Screening crystals of two elements for a given band gap

Using the unnamed code with DD-RSH-CAM, the band gap is calculated for candidates from 8 crystals of two elements, one at a time, until one reaches 5.9 eV within 0.1 eV. The crystal structures were relaxed beforehand with HSE06+D3, a different method from the one used for the values here.

The mean atomic mass is already known for every candidate and is listed below.

| candidate | structure | mean atomic mass (u) |
|---|---|---|
| InSe | P-6m2 | 96.90 |
| Se2C | rutile | 56.65 |
| Se2C | Pnma | 56.65 |
| WS2 | R3m | 82.65 |
| Te2C | Pnma | 89.07 |
| CS2 | Pnma | 25.38 |
| InSe | R3m | 96.90 |
| MoSe2 | P6_3/mmc | 84.63 |

The choice is guided by earlier results for crystals of two elements, in which a higher mean atomic mass usually accompanies a smaller band gap.

A first calculation, for WS2, returns 1.7 eV. The result lies below the target. The next choice, CS2, has a lower mean atomic mass of 25.38 u and gives 5.9 eV. This is the crystal that was sought, and the search ends here.